## Which of the crystals that contain oxygen comes closest to the wanted refractive index

The goal is a refractive index of 2.092, within 0.020, among 12 crystals that contain oxygen. The candidates are calculated one by one with PBEsol in the unnamed plane-wave code. From previous calculations we already know the band gap of each candidate. These values are listed here.

```
candidate   structure  band gap (eV)
ScInO3             Cm            2.4
Be4S3O          P-43m            2.3
HfTiO4         P4/mmm            1.4
Hf3SiO8          Immm            2.7
LaY2Cu3O6        C2/m            2.5
HfTiO4         Pmc2_1            2.8
YNbO4            C2/m            3.4
LuNbO4           C2/m            3.3
K3TaO8          I-42m            3.3
BaCdSO           Cmcm            1.6
La2YCu3O6        C2/m            2.4
Ba3Zr2PbO9      P-3m1            2.9
```

The choice is guided by a pattern seen in earlier results for crystals that contain oxygen: a larger band gap mostly comes with a lower refractive index. The first candidate is HfTiO4 (P4/mmm), and its refractive index comes out as 2.773. That is too high, so a crystal with a larger band gap is next: Ba3Zr2PbO9, whose band gap is 2.9 eV. It gives 2.256. The linear estimate from the last two results is a band gap of about 3.4 eV, so we take YNbO4, whose band gap of 3.4 eV is nearest among those left. It gives 2.077. This crystal meets the tolerance, and the search closes after three runs.